# Finding the strain along [100] under uniaxial stress that sets the volume per atom of Ba3Ti2SnO9 (Cmmm)

This search finds the strain along [100] under uniaxial stress for which the volume per atom of Ba3Ti2SnO9 (Cmmm) equals 13.557 Å³ within 0.020 Å³. Calculations: PBE, the unnamed code. We can only run the calculations at -2.4, -1.2, 0, +1.2 and +2.4 %.

Starting at 0 % yields 13.502 Å³.

The value so far is too low. Since stretching a crystal usually gives it more volume, the next setting is +1.2 %. It gives 13.591 Å³.

Neighbouring settings 0 % and +1.2 % bracket the target of 13.557 Å³. Neither result is close enough. The nearer one is +1.2 %, with 13.591 Å³. A straight line between them meets the target at about +0.7 %.